We want to know at what pressure the lattice parameter a of NbW (CsCl type) comes to 3.2025 Å, give or take 0.0030 Å. To find out, we run PBE in Quantum ESPRESSO. The settings we are able to run are 0, 4, 8 and 16 GPa, and no others.

We start at 0 GPa and get 3.2390 Å.
It helps to remember that pressure usually shortens the lattice parameters. Our value is too high, so 8 GPa is the next setting on the right side, and it gives 3.2043 Å.
This is within the tolerance of the target, so the search stops here.